Here we search 11 crystals that contain cadmium for a band gap of 2.1 eV, allowing 0.1 eV. The calculations use PBEsol in GPAW and treat one candidate at a time.

We already know the mean atomic mass of each crystal, and the table gives these values.

| candidate | structure | mean atomic mass (u) |
|---|---|---|
| Cd4Te2SeS | I-42m | 102 |
| MgCdSe2 | Amm2 | 74 |
| CaCdAsCl | P-6m2 | 66 |
| ZnCd2SeS2 | I-4m2 | 72 |
| Cd2Hg3Te4Se | Imm2 | 142 |
| CdTiO3 | R-3c | 42 |
| MgCdTeS | Pmm2 | 74 |
| GaCd2AuS4 | I-42m | 77 |
| CdGeO3 | R-3 | 47 |
| ZnCd3Se4 | Cmmm | 90 |
| Zn3CdO4 | Amm2 | 47 |

Among crystals that contain cadmium, a higher mean atomic mass has mostly gone together with a smaller band gap in earlier results. This helps us decide which candidate to try next.

The first candidate is ZnCd3Se4, and its band gap comes out as 0.0 eV.

Since the value is too low, the next candidate should have a lower mean atomic mass. We take CdTiO3, with 42 u, which gives 2.1 eV.

This is close enough to the target, so we have found the crystal in question.